### Searching crystals of space group P-6m2 for a target minimum direct gap

The aim is to find, among 9 crystals of space group P-6m2, one with a minimum direct gap of 4.38 eV (tolerance 0.04 eV). Each candidate is calculated in turn with PBEsol in FLEUR MaX-R8.1. Structures were relaxed beforehand with rev-vdW-DF2.

Known values of the mean atomic mass for the candidates:

```
candidate  mean atomic mass (u)
SiC                       20.05
MoTeSe                   100.84
BN                        12.41
BP                        20.89
GeC                       42.32
In2PI                     96.88
WMoTe2Se2                115.49
GeSiC2                    31.18
WMoTe4                   131.70
```

Among crystals of space group P-6m2, a higher mean atomic mass has mostly gone with a smaller minimum direct gap in earlier results. The choice follows this. The search begins with SiC, at 1.83 eV. Since the value is too low, we pick BN with its lower mean atomic mass (12.41 u) and obtain 4.35 eV. The target, 4.38 eV, is met within tolerance, so the search ends with this crystal after two runs.